**Searching among crystals of space group P6_3/mmc that contain carbon for a crystal with a chosen Debye temperature**

Which of 13 crystals of space group P6_3/mmc that contain carbon has a Debye temperature of 363 K, to within 20 K? The Debye temperature is calculated for one candidate after another with PBEsol in VASP 6.6.1.

For all candidates the mean atomic mass is known in advance, as the table shows.

| candidate | mean atomic mass (u) |
|---|---|
| Hf2RuC | 117.52 |
| Zr2HfC | 93.24 |
| ScAl3C3 | 23.13 |
| C | 12.01 |
| NbMnC2 | 42.97 |
| Zr2GaC | 66.05 |
| Nb2RuC | 74.72 |
| V2SnC | 58.15 |
| Ti2RuC | 52.20 |
| LuAl3C3 | 41.71 |
| LaAl3C3 | 36.56 |
| MoC | 53.98 |
| LiAlC | 15.31 |

For crystals of space group P6_3/mmc that contain carbon, earlier results indicate that Debye temperature mostly falls where mean atomic mass is higher. The search uses this to pick candidates.

Starting with Nb2RuC, the calculation gives 433 K. Since the result is too high, Zr2HfC is chosen next for its higher mean atomic mass of 93.24 u, and it gives 377 K. This crystal is the one that was looked for, and the search ends here.